Sought: the biaxial strain in the (100) plane at which Zn5TeSe4 (I-4m2) has a mean nearest-neighbour distance of 2.456 Å, within 0.002 Å. Calculations with Stillinger-Weber in LAMMPS 22 Jul 2025. Of all settings, only -2, -1, 0, +1 and +2 % can be used for runs.

Run 1 at 0 %: 2.484 Å. As stretching a crystal usually moves its atoms apart, a value that is too high points to −1 %. That run gives 2.470 Å. The last two runs, joined by a straight line, put the target near −2.0 %. At −2 %, the closest setting available: 2.456 Å. That matches 2.456 Å within tolerance, and the search stops here, after three runs.